This search asks which biaxial strain in the (10-10) plane gives Al2GaN3 (P3m1) a minimum direct gap of 2.660 eV, within 0.020 eV. The calculations are done with PBE in CP2K. Runs can be done at -0.75, 0, +0.75 and +1.5 %, but not at any setting in between or beyond.

A first calculation at 0 % yields 2.786 eV. That is too high, and one run does not show which way to go, so a second run is made at -0.75 %. It gives 2.840 eV. A linear estimate from the last two runs points to about +1.75 %. We use +1.5 %, the nearest setting we can run, and obtain 2.513 eV. From a straight line through the two latest results, the target should be reached at about +0.49 %. Running at +0.75 %, the nearest option, gives 2.649 eV. That is close enough to the target of 2.660 eV, so the search ends after four runs.